Band gap of Li2NbBiO6 (R-3) as a function of biaxial strain in the (0001) plane

This section describes a search for the biaxial strain in the (0001) plane that brings the band gap of Li2NbBiO6 (R-3) to 1.118 eV, within 0.005 eV. All runs use PBE in Quantum ESPRESSO. Runs can be carried out at 0, +0.75, +1.5 and +2.25 % only.

Starting at 0 %, the value obtained is 1.208 eV. With the first run placed at the limit of the range and its value above the target, the choice of direction is fixed. The workflow proceeds to +0.75 %, for which the result is 1.181 eV.

A linear estimate based on the last two results places the target near +2.50 %. The run is made at the closest available setting, +2.25 %, and yields 1.115 eV. This value agrees with the target of 1.118 eV within the tolerance, so no further run is required.